The search covers 14 films that contain nitrogen. The goal is a minimum direct gap of 1.73 eV, within 0.06 eV. Each candidate is calculated in turn with r2SCAN+D3(BJ)-ATM in the unnamed plane-wave code.

The candidates and their mean nearest-neighbour distances from earlier calculations are listed in the table.

```
candidate,crystal structure,film,mean nearest-neighbour distance (Å)
YSc4InN6(110),–,"9 Å, In at the surface",2.227
Sc3AlN4(11-20),R-3m,6.2 Å,1.996
SiGeN2O(001),P2_1,4.8 Å,1.695
ScAlN2(110),P4/mmm,6.4 Å,2.060
InN(10-10),wurtzite,6.1 Å,2.069
TaNO(010),P2_1/c,5.1 Å,1.917
YSc4AlN6(110),–,"9 Å, Al at the surface",2.113
ScInN2(11-20),P3m1,8.9 Å,2.072
AlGa4InN6(010),Cm,14.7 Å,1.910
MgGeN2(100),Pna2_1,13.8 Å,1.869
YSc4GaN6(110),–,"9 Å, Ga at the surface",2.163
Sc3InN4(110),P4/mmm,6.8 Å,2.208
NbN(110),I4_1md,17.5 Å,2.178
Al2GaInN4(100),I-4,11.4 Å,1.880
```

In films that contain nitrogen, mean nearest-neighbour distance and minimum direct gap mostly move in opposite directions, according to earlier results. So a larger mean nearest-neighbour distance points to a smaller minimum direct gap. This guides the choice.

First comes YSc4InN6(110), with a minimum direct gap of 0.87 eV.

The result is below the target, so a crystal with a smaller mean nearest-neighbour distance comes next. This is ScAlN2(110), with 2.060 Å. Its result is 1.73 eV.

This crystal is the one sought. No further candidates need checking.